Which strain along the line at right angles to a shortest lattice vector under uniaxial stress gives MoS2 (single layer) an electron affinity of 4.46 eV, within 0.01 eV? Runs with SCAN in VASP are carried out until this is settled. Before the present calculations, all structures were relaxed with PBE. Runs are available at 0, +0.5, +1 and +1.5 % and at no other settings.

The first run, at 0 %, gives 4.42 eV.

An extreme setting was tried first. Its result falls short of the target, which leaves settings on one side only. Next: +0.5 %, with 4.46 eV. This result lies within the tolerance of the target, and the search ends here.